To find the shear strain between [0001] and [11-20] that gives Fe2Si (P-3m1) a maximum zone-centre phonon frequency without LO shift of 267.4 cm⁻¹ within 0.4 cm⁻¹, I ran CHGNet 0.3.0 calculations in the chgnet package. Runs are possible only at 0, +0.75, +1.5 and +2.25 %.

I started at 0 %, which gives 271.7 cm⁻¹. With the first run at the limit of the range giving a value that was too high, every remaining setting lies on one side of it. Next in line was +1.5 %, which gave 267.3 cm⁻¹. This lies within the tolerance of the target, which ends the search. Exactly 267.4 cm⁻¹ would correspond to about +1.466 %, by interpolation between the runs.